## Finding the share of I replaced by Cl that gives CuI (zinc blende) a chosen volume per atom

At what share of I replaced by Cl does the volume per atom of CuI (zinc blende) reach 25.359 Å³, within 0.400 Å³? We answer this with calculations using r2SCAN in VASP 6.6.1. Only the following settings are available for runs: 0, 25, 50, 75 and 100 %.

Starting at 0 %, we find 27.262 Å³.

The result at the extreme setting exceeds the target, which leaves settings on a single side. Of these, 50 % is the next to run, and it returns 23.139 Å³.

A straight line through the last two runs reaches the target at about 23 %. The nearest available setting is 25 %, which gives 25.199 Å³.

We can stop here: at 25 % the value is 25.199 Å³, close enough to the target of 25.359 Å³.